# Pressure required for a target volume per atom in YAlO3 (cubic perovskite)

The question was at which pressure the volume per atom of YAlO3 (cubic perovskite) reached 9.555 Å³, within 0.040 Å³. It was answered with r2SCAN calculations in VASP. Runs were available for 0, 5, 10, 15 and 20 GPa, and only for these.

Starting at 20 GPa, the calculation returned 9.236 Å³.

The value so far was too low. Because pressure lowers the volume per atom, the next run used 10 GPa, which gave 9.567 Å³. This was within the tolerance, and the search ended after two runs.